## Finding the biaxial strain in the (0001) plane that gives a target band gap for MnSbS3 (R-3)

For MnSbS3 (R-3), I searched for the biaxial strain in the (0001) plane that gives a band gap of 0.36 eV within 0.01 eV, using rVV10 in the unnamed code. Only -2.4, -1.6, -0.8 and 0 % can be run, and nothing in between.

A first run at 0 % yields 0.31 eV. Result of the first run is too low, and it was taken at the outermost setting. The search therefore continues on the only side left, with -1.6 %, giving 0.40 eV.

A straight line through the last two runs hits the target at about -0.89 %. The nearest available setting is -0.8 %, which gives 0.36 eV. That is within the tolerance of the target, so the search stops here after three runs.